At what share of Si replaced by Ga does the lattice parameter a of SiGeC (C2/m) come to 11.6206 Å, within 0.0100 Å? Calculations with PBE in GPAW provide the answer. I could run the calculations only at the following settings: 0, 8.33, 12.5 and 25 %.

At 12.5 %, the first calculation yielded 11.5194 Å.

The value was too low. Since one run alone does not indicate the direction, a second run followed at 25 %, giving 11.6229 Å.

This is within the tolerance, so the search ended there after two runs.